The aim was to find, among 11 crystals that contain silver, a crystal whose density is 6.27 g/cm³ to within 0.30 g/cm³. Each candidate was calculated separately using r2SCAN-L in VASP. Below, the candidates are listed with their mean atomic mass, known in advance.

```
candidate          mean atomic mass (u)
CuAg2C3S3N3 (Cm)                  37.79
SrAgO2 (P4/mmm)                   56.87
AgCSN (R3m)                       41.49
In2Ag2TeSe3 (C2)                 101.24
TiCu4Ag (F-43m)                   68.32
Cu3AgPt2 (P3m1)                  114.78
Ag3Sn (Fm-3m)                    110.58
Ga2Cu3Ag (P3m1)                   72.99
TaAg4 (I4/m)                     122.49
CdCuAgSnSe4 (I-4)                 89.80
MgScAg2 (Heusler)                 71.25
```

As a guide, earlier results for crystals that contain silver suggest that a higher mean atomic mass usually goes with a higher density, and candidates are chosen on that basis.

Starting with AgCSN, the result is 3.00 g/cm³. Since the result is below the target, I chose a crystal with a higher mean atomic mass, namely MgScAg2 (71.25 u), which gave 6.22 g/cm³. MgScAg2 meets the target with 6.22 g/cm³, after two runs.